**Screening crystals of space group Cm for a target density**

Among 11 crystals of space group Cm, a crystal is sought whose density equals 5.19 g/cm³ to within 0.10 g/cm³. Candidates are calculated one after the other with PBE in Quantum ESPRESSO 7.5.

The table below lists the candidates together with their mean atomic masses, which are already known.

| candidate | mean atomic mass (u) |
|---|---|
| In4SbAsP2 | 90 |
| GaIn2As3 | 87 |
| CdPbS2 | 96 |
| Ta5WN3 | 126 |
| Mg2Zn2CdO5 | 37 |
| MgZn2CdO4 | 41 |
| Na3LiC2O6 | 16 |
| MgCuO2 | 30 |
| Hg4B3SbO10 | 62 |
| Al3Ga3As2N4 | 41 |
| AlGa2InO6 | 38 |

In earlier results for crystals of space group Cm, the mean atomic mass and the density mostly rise together: a higher mean atomic mass goes with a higher density. This is used to select candidates.

1. For Hg4B3SbO10, the first candidate, the calculated density is 6.67 g/cm³.
2. As the value exceeds the target, the next candidate is chosen with a lower mean atomic mass. This is MgZn2CdO4 (41 u), which yields 5.14 g/cm³.

The result matches the target of 5.19 g/cm³, so this is the crystal that was looked for.